### Uniaxial strain along z and the energy above the undeformed crystal of CdTe (zinc blende)

Calculations with r2SCAN in the unnamed code are used to determine the uniaxial strain along z at which CdTe (zinc blende) has an energy above the undeformed crystal of 3.6 meV/atom, within 0.3 meV/atom. Runs can be carried out at -3, -2.5, -2, -1.5, -1 and −0.5 %, and at no other settings.

Starting at −1 %, the calculation returns 0.6 meV/atom.
Given that the energy rises as the crystal is deformed further, and that the present value is too low, the setting −1.5 % follows. Its result is 1.3 meV/atom.
The direction of the last step was correct, but the target was not reached. Continuing to −2 % gives 2.3 meV/atom.
Further along in the same direction, at −2.5 %, the calculation gives 3.6 meV/atom, as the previous step was too short.
This lies within the tolerance, and the search ends.